A lattice parameter a of 7.82 Å, within 0.02 Å, is wanted from one of 10 crystals of space group F-43m that contain fluorine. Calculations with PBEsol in VASP test the candidates one after another. The table gives the known mean atomic mass of each candidate.

```
candidate  mean atomic mass (u)
RbKCrF6                   32.28
CsRbMnF6                  43.03
NaInGeF6                  36.05
CsKMnF6                   37.88
KVAgF6                    34.66
KLiVF6                    23.44
CsRbKCrF6                 42.35
CsNaMnF6                  36.09
CsKPdF6                   43.60
CsNaGeF6                  38.06
```

A guide for crystals of space group F-43m that contain fluorine: when the mean atomic mass is higher, the lattice parameter a is mostly larger. Earlier results show this.

The first calculation, for CsNaMnF6, gives a lattice parameter a of 8.47 Å. The result exceeds the target, so a lower mean atomic mass is needed. KLiVF6 has 23.44 u and gives 7.82 Å. This crystal fits. No further candidate is needed.